### The minimum direct gap of SiGeN2O (Cm) and the biaxial strain in the (100) plane needed to reach a given value

Our aim is to find the biaxial strain in the (100) plane at which SiGeN2O (Cm) has a minimum direct gap of 4.077 eV, within 0.020 eV. To this end we carry out a series of LDA calculations in GPAW. The starting point for these calculations was a set of structures already relaxed with PBEsol. Here the choice is limited: a run can be performed at -2.25, -1.5, -0.75 and 0 %, and at no other setting.

Our first run is made at -1.5 % and returns 4.234 eV. The value is above the target, but from one run alone we cannot tell in which direction to go. A second run at -2.25 % gives 4.367 eV.

If we draw a straight line through the last two results, it meets the target at roughly -0.61 %. We therefore run at -0.75 %, the closest setting available, and obtain 4.082 eV. Since this is within the tolerance of the target, the search ends at this point.